Task: pick out, from 10 crystals of space group Imm2, one with a bulk modulus of 199 GPa (within 6 GPa). The bulk modulus comes from PBE runs in CP2K, one crystal per run. From earlier calculations we have the formation energy of all candidates. The table lists them.

| candidate | formation energy (eV/atom) |
|---|---|
| In3SbAs2 | −0.20 |
| Al3SbAs2 | −0.38 |
| B3PN2 | −0.52 |
| Ga3SbAs2 | −0.28 |
| Ge3Sn3Pb4 | 0.17 |
| Al3AsP2 | −0.60 |
| GaIn2Sb2As | −0.16 |
| Si3GeSn2 | 0.15 |
| AlGaInP3 | −0.43 |
| Ga2InSbP2 | −0.26 |

For crystals of space group Imm2, earlier results link formation energy and bulk modulus. Where the formation energy is higher, the bulk modulus is mostly lower. That steers the search.

Start with B3PN2. The calculated bulk modulus is 258 GPa.

That is too high. So we pick a crystal with a higher formation energy: Ga3SbAs2, whose formation energy is −0.28 eV/atom. It gives 54 GPa.

The last two results, joined by a straight line, point to a formation energy of roughly −0.45 eV/atom. Next: AlGaInP3 (−0.43 eV/atom), result 72 GPa.

The search ends here without a match. The results so far and the rule behind the search suggest that the wanted crystal should have a formation energy between −0.52 eV/atom and −0.43 eV/atom. None of the untried candidates falls in that range. The closest result was that of B3PN2, at 258 GPa.